**Which biaxial strain in the (001) plane gives YMgAuPb (F-43m) the wanted density**

At what biaxial strain in the (001) plane does the density of YMgAuPb (F-43m) reach 9.475 g/cm³, within 0.010 g/cm³? Calculations with MS2 in GPAW 26.7.0 answer this. The choice of setting is limited to -1, 0, +1 and +2 %.

The first calculation is done at 0 %. It gives 9.420 g/cm³. The last result was too low. The choice of the next setting follows from the fact that stretching a crystal usually lowers its density. That setting is -1 %. It yields 9.479 g/cm³. This is within the tolerance of the target. The search ends. The setting for exactly 9.475 g/cm³ is about -0.93 %, by interpolation between runs.